Tuning the Fermi velocity of HfN (rock salt) by biaxial strain in the (001) plane

We seek the biaxial strain in the (001) plane for which the Fermi velocity of HfN (rock salt) equals 10.433 ×10⁵ m/s within 0.020 ×10⁵ m/s. The calculations are done with revPBE using FLEUR. All calculations start from structures that PBE had already relaxed. Only the settings 0, +0.75, +1.5 and +2.25 % were available for the runs.

Run one is at 0 %, with a result of 10.588 ×10⁵ m/s. Since the first setting lies at one end of the range, a result that is too high leaves only one side open. The search moves to +0.75 %. This run gives 10.441 ×10⁵ m/s. The tolerance is met, and the search stops after two runs.